We need the share of Sc replaced by Ga that brings the band gap of Sc2GeO5 (C2/c) to 5.274 eV, within 0.080 eV. Runs are made with r2SCANh in VASP. Geometry relaxation was done with a different method, r2SCAN, before these calculations. Runs are possible at 0, 33.3, 41.7, 91.7 and 100 % only.

At 0 %, the first calculation gives 5.883 eV. Run one was made at an extreme setting and came out too high. That leaves settings on one side only. 41.7 % is next, with a result of 4.910 eV. A straight line through the last two runs reaches the target at about 26.1 %. The nearest available setting is 33.3 %. It gives 5.251 eV. That meets the target of 5.274 eV within the tolerance. No further runs are needed.